**On the strain along [100] under uniaxial stress required for a given transverse strain of HgCdTe2 (P-4m2)**

Calculations with Stillinger-Weber, performed in LAMMPS, are used to determine the strain along [100] under uniaxial stress at which HgCdTe2 (P-4m2) attains a transverse strain of −0.3 %, to within 0.1 %. The set of settings at which calculations were possible is limited to -2, -1, +1 and +2 %.

Calculated at +2 %, the value is −0.6 %.

The value obtained so far is too low. Since a crystal that is stretched in one direction usually shrinks across it, the next run uses +1 %, which gives −0.3 %. With this result inside the tolerance, the search is complete after two runs.